Exercise: at which biaxial strain in the (110) plane does the electronic permittivity of BaO2 (I4/mmm) reach 3.475, within 0.005? We answer this with PBE calculations in VASP. Consider only -2, -1, 0, +1 and +2 %, since runs at any other setting are not possible here.

At 0 %, the calculation yields 3.526.

Too high. To learn which way to move, a second run follows at -2 %, giving 3.572.

A linear estimate based on the last two runs gives about +2.2 %. At +2 %, the nearest available setting, the result is 3.478.

The result is within the tolerance of the target value, so no further run is needed. The search took three runs.

The following table lists each run in turn, from first to last.

| strain (%) | electronic relative permittivity |
|---|---|
| 0 | 3.526 |
| -2 | 3.572 |
| 2 | 3.478 |